## Determination of the pressure at which ZrB2 (P6/mmm) attains a specified lattice parameter c

Calculations with r2SCAN, carried out in the unnamed code, were used to determine the pressure at which the lattice parameter c of ZrB2 (P6/mmm) equals 3.5265 Å within 0.0030 Å. The search is restricted to the computed settings, namely 0, 2.5, 5 and 10 GPa.

Starting at 2.5 GPa, the value obtained is 3.5393 Å.
As pressure usually shortens the lattice parameters, and the value obtained so far was too high, the search continued with 5 GPa. The result was 3.5264 Å.
As the result falls within the tolerance, the search is complete.
For reference, interpolation between the runs gives about 4.98 GPa for exactly 3.5265 Å.